# Matching the effective hole mass to a target across crystals of space group P3m1

The goal is an effective hole mass of 0.536 mₑ, to within 0.010 mₑ, among 10 crystals of space group P3m1. Candidates are calculated one after another with r2SCAN+D4 in VASP 6.6.1. Table: band gap of each candidate, from earlier calculations.

| candidate | band gap (eV) |
|---|---|
| Al2SbP | 0.73 |
| Si4Se7S | 0.76 |
| Zn2IN | 0.57 |
| MgZn3Te4 | 1.90 |
| MgZn3S4 | 2.92 |
| MgZn3Se4 | 2.10 |
| Al4TeSeS2 | 0.78 |
| In4TeSeS2 | 0.66 |
| Al2SbAs | 0.79 |
| GaAlN2 | 3.45 |

Among crystals of space group P3m1, a larger band gap has mostly gone with a larger effective hole mass in earlier results, and the search uses this.

We start with Si4Se7S and obtain 0.401 mₑ. The value falls short of the target, so the next candidate has a larger band gap. MgZn3Te4, at 1.90 eV, gives 0.310 mₑ. MgZn3Te4 gives a result further from the target than its band gap would suggest. The band gap is not all that counts, and the search goes on. Since that is too low, GaAlN2, with a larger band gap of 3.45 eV, is next. Result: 0.689 mₑ. From the last two results, a linear estimate puts the target near a band gap of 2.82 eV. The next candidate is therefore MgZn3S4, with 2.92 eV. It gives 0.539 mₑ. It meets the target 0.536 mₑ, and the search ends with this crystal.